## Finding the pressure at which MgSnH3 (Cmcm) reaches a target density

In this protocol the pressure is varied until the density of MgSnH3 (Cmcm), calculated with PBEsol in GPAW, matches 4.01 g/cm³ within 0.03 g/cm³. The setup permits computations at 0, 2, 4, 6 and 8 GPa, and no further settings are included in the series.

A first calculation at 4 GPa gives a value of 4.40 g/cm³. As the current result is too high and pressure raises the density, the search continues on the side this indicates, with 0 GPa. That run gives 4.03 g/cm³. That is close enough to the target, so the search stops at this point, having taken two runs.